For AlN (single layer), which share of Al replaced by Ga brings the mean nearest-neighbour distance to 1.85 Å, within 0.01 Å? We calculate it with PBE, using VASP 6.6.1. Only 0, 25, 50, 75 and 100 % are possible settings for a run here.

At 0 % the result is 1.80 Å. The first run used a setting at the end of the range. Its result was too low. Only settings on one side remain. The next run uses 50 %. It gives 1.82 Å.

We moved toward the target but not far enough. The next run, at 100 %, gives 1.85 Å. That is within the tolerance, so the search stops here.